We want the biaxial strain in the (100) plane at which ZnBeTeSe (Pmm2) has a band gap of 1.494 eV, to within 0.020 eV, and we find it with LDA calculations in SIESTA. Only 0, +1.2, +2.4 and +3.6 % are available as settings for the runs.

The first run, at 0 %, gives 1.640 eV. The opening run sat at one end of the range of settings, and its value was too high. With only one direction left to explore, we move to +2.4 %, which produces 1.358 eV. The last two runs, joined by a straight line, reach the target at roughly +1.2 %. So the next run is at +1.2 %, the nearest setting available, giving 1.501 eV. With this result inside the tolerance, the search is complete after three runs.

For reference, here are all the runs, in the order they were carried out.

```
strain (%),band gap (eV)
0,1.640
2.4,1.358
1.2,1.501
```